The pressure that gives CaZrPd4Bi2 (R-3m) a chosen volume per atom

Runs with PBEsol in VASP determine the pressure at which CaZrPd4Bi2 (R-3m) has a volume per atom of 18.3 Å³, within 0.1 Å³. Only the settings 0, 2, 4 and 8 GPa are available for this search.

The initial setting is 0 GPa, and the result is 19.7 Å³. So far the result is too high, and pressure lowers the volume per atom. The next run therefore uses 2 GPa and yields 19.3 Å³. A straight line through the last two runs reaches the target at about 7.0 GPa. The nearest available setting is 8 GPa, and it gives 18.3 Å³. The value falls within the tolerance of the target, which ends the search.